Finding a target maximum zone-centre phonon frequency without LO shift among crystals that contain strontium

This section looks for a maximum zone-centre phonon frequency without LO shift of 770.30 cm⁻¹, within 20.00 cm⁻¹, among 11 crystals that contain strontium. We compute the maximum zone-centre phonon frequency without LO shift of each candidate separately, with PBE in VASP. Earlier calculations give the mean nearest-neighbour distance of each candidate. The table lists these values.

| candidate | mean nearest-neighbour distance (Å) |
|---|---|
| SrF2 (fluorite) | 2.5394 |
| Ba2SrTi3O9 (P3m1) | 2.0560 |
| Sr2SiCO6 (R32) | 1.6558 |
| BaSrTi2O6 (Pmm2) | 2.0787 |
| SrTi2PbO6 (P4/mmm) | 2.1360 |
| SrAgOF (P4/nmm) | 2.4963 |
| Sr2HfGeO6 (Fm-3m) | 2.1145 |
| Sr2MgWO6 (I4/m) | 2.0915 |
| SrHgPI (Pmm2) | 2.8610 |
| SrTiO3 (P4mm) | 2.0772 |
| BaSrZr2O6 (Imm2) | 2.2187 |

Earlier work on crystals that contain strontium shows a trend. A larger mean nearest-neighbour distance mostly comes with a lower maximum zone-centre phonon frequency without LO shift. The next candidate is chosen with this in mind. SrTi2PbO6 is calculated first. It gives 689.91 cm⁻¹. This is too low. So a crystal with a smaller mean nearest-neighbour distance is next: Ba2SrTi3O9, with a mean nearest-neighbour distance of 2.0560 Å. It gives 755.79 cm⁻¹. The crystal matches the target within the tolerance. The search ends.